## A crystal with a target volume per atom from a set of crystals of space group Amm2 that contain platinum

Target: a volume per atom of 10.95 Å³, within 0.20 Å³, among 14 crystals of space group Amm2 that contain platinum. Each candidate is calculated in turn with PBEsol in Quantum ESPRESSO.

Each candidate's mean atomic mass is already available, as listed below.

```json
[
  {"candidate": "Co2PdPt3Si3", "mean atomic mass (u)": 99.3},
  {"candidate": "Ni5PtSi3", "mean atomic mass (u)": 63.6},
  {"candidate": "Pd3PtRu2Si3", "mean atomic mass (u)": 89.0},
  {"candidate": "PdPt5SiGe2", "mean atomic mass (u)": 139.5},
  {"candidate": "La2AuPt", "mean atomic mass (u)": 167.5},
  {"candidate": "PdPtSi", "mean atomic mass (u)": 109.9},
  {"candidate": "Fe2Co2NiPt", "mean atomic mass (u)": 80.6},
  {"candidate": "NiPd3Pt2Si3", "mean atomic mass (u)": 94.7},
  {"candidate": "MnFeNi9Pt", "mean atomic mass (u)": 69.5},
  {"candidate": "Pd5PtSi3", "mean atomic mass (u)": 90.2},
  {"candidate": "Ni2Pd3PtSi3", "mean atomic mass (u)": 79.6},
  {"candidate": "Ni2PdPtRu2Si3", "mean atomic mass (u)": 78.4},
  {"candidate": "NiPtSi", "mean atomic mass (u)": 94.0},
  {"candidate": "Zr2NiPt", "mean atomic mass (u)": 109.1}
]
```

The choice is guided by earlier results for crystals of space group Amm2 that contain platinum: where the mean atomic mass is higher, the volume per atom is mostly larger as well.

1. Ni2Pd3PtSi3 comes first and gives 12.98 Å³.
2. Since the value exceeds the target, MnFeNi9Pt follows, with a lower mean atomic mass (69.5 u) and a result of 11.06 Å³.

With the target of 10.95 Å³ met within tolerance, this crystal ends the search. In total, two runs were made.